# Finding a crystal with a wanted longitudinal speed of sound among crystals of four elements

Among 14 crystals of four elements, which has a longitudinal speed of sound of 3.35 km/s? We accept a deviation of 0.08 km/s. The longitudinal speed of sound comes from Stillinger-Weber calculations in LAMMPS, one candidate at a time.

The volume per atom of every candidate is known from earlier calculations. The table lists them.

```
candidate,structure,volume per atom (Å³)
Zn3CdSeS3,Amm2,21.814
Zn5Te2SeS2,I-4m2,23.995
Zn2HgSe2S,I-4m2,23.529
Cd3Hg3SeS5,P3m1,25.441
Cd6TeSeS4,C222,26.711
ZnHg3Se2S2,Pm,25.225
CdHg5Te3S3,P3m1,29.077
Cd3HgTe3S,Cm,31.465
Zn4Hg5Te6S3,P1,28.140
Cd5HgSeS5,P3m1,25.341
Hg4Te2SeS,R3m,29.916
Cd3TeSeS,Cm,28.607
Cd4HgTe4Se,P1,32.615
Zn3CdSe2S2,Pm,22.527
```

For crystals of four elements, earlier results show that a larger volume per atom mostly goes with a lower longitudinal speed of sound. This guides the choice.

First comes Cd3HgTe3S, with a result of 3.44 km/s.

Since the value is too high, the next candidate has a larger volume per atom. That is Cd4HgTe4Se, with 32.615 Å³. Its result is 3.36 km/s.

So Cd4HgTe4Se is the answer, with 3.36 km/s. In total, two runs were needed.